## Screening crystals of three elements for a given maximum atomic spin moment

Among 9 crystals of three elements, I looked for one with a maximum atomic spin moment of 3.06 μB (within 0.10 μB), calculating candidates one by one with LAK in VASP.

The table below gives the mean nearest-neighbour distance of the candidates, taken from earlier calculations.

| candidate | structure | mean nearest-neighbour distance (Å) |
|---|---|---|
| TiInF4 | P-43m | 1.9910 |
| TiClF3 | cubic perovskite | 2.1552 |
| Cr2HgS4 | spinel | 2.4709 |
| CaIrO3 | Cmcm | 2.0971 |
| MnAuSb | I-4m2 | 2.8264 |
| HfCr2N3 | I4/mmm | 2.1012 |
| BaRuO3 | cubic perovskite | 2.2128 |
| NbAlCo2 | Heusler | 2.6084 |
| MnNi2Pt | C2/m | 2.6229 |

As a guide, earlier results for crystals of three elements suggest that a larger mean nearest-neighbour distance usually goes with a larger maximum atomic spin moment, and candidates are chosen on that basis.

The calculation for HfCr2N3, the first candidate, gives 2.92 μB. That is too low, so the next candidate should have a larger mean nearest-neighbour distance: TiClF3, at 2.1552 Å. It gave 0.44 μB. Contrary to the expected trend, TiClF3 took the result further from the target. The mean nearest-neighbour distance alone does not decide the outcome. Since the result is below the target, I chose a crystal with a larger mean nearest-neighbour distance, namely MnNi2Pt (2.6229 Å), which gave 3.90 μB. A linear estimate from the last two points places the target near a mean nearest-neighbour distance of 2.5094 Å. The closest remaining candidate is Cr2HgS4, at 2.4709 Å, which yielded 3.09 μB. With this result, the crystal sought has been found, after four runs.